Finding the thickness of a film with (110) faces that gives Pd (fcc) the wanted mean nearest-neighbour distance

We searched for the thickness of a film with (110) faces that brings the mean nearest-neighbour distance of Pd (fcc) to 2.6351 Å within 0.0050 Å, calculating each setting with EAM in LAMMPS. Calculations are available only at 4.1, 6.8, 9.6 and 12.3 Å, so the answer is limited to these settings.

The search began at 4.1 Å, where the value is 2.5606 Å. With the first run at an extreme setting giving too low a value, there was only one way to go, and 6.8 Å was run next, giving 2.6362 Å. This lies within the tolerance around the target of 2.6351 Å, so the search ends after two runs.